## Finding which of the crystals that contain tellurium reach a wanted volume per atom

Here 10 crystals that contain tellurium are screened for a volume per atom of 28.95 Å³, within 0.40 Å³. The volume per atom of each candidate is computed separately with PET-MAD-S 1.6 in UPET 0.3.1. For all candidates, the mean atomic mass is known in advance. It is listed in the following table.

\begin{tabular}{lr}
\hline
candidate & mean atomic mass (u) \\
\hline
Mg2TeS (Pmn2\_1) & 52 \\
Sn3TeSe2 (C2/c) & 107 \\
Pb2Bi2Te5 (Cm) & 163 \\
ZnCd3Te3Se (R3m) & 108 \\
HgSn2Pb2Te5 (P4mm) & 149 \\
Zn3Cd3Te4SeS (P1) & 96 \\
PbBi2Te4 (I-4m2) & 162 \\
MgPdTe4 (P2\_1/c) & 107 \\
CuBiTe2 (R3m) & 132 \\
Hf2Sn2TeSe2S5 (P1) & 87 \\
\hline
\end{tabular}

Within crystals that contain tellurium, earlier results show a trend. Those whose mean atomic mass is higher mostly have a volume per atom that is larger. This trend guides which candidate is taken next.

Beginning with Pb2Bi2Te5, the calculated volume per atom is 36.88 Å³. The result is above the target. The next candidate, Zn3Cd3Te4SeS, has a lower mean atomic mass of 96 u and gives 29.00 Å³. With this result, the target of 28.95 Å³ is met within the tolerance. The crystal sought has thus been found.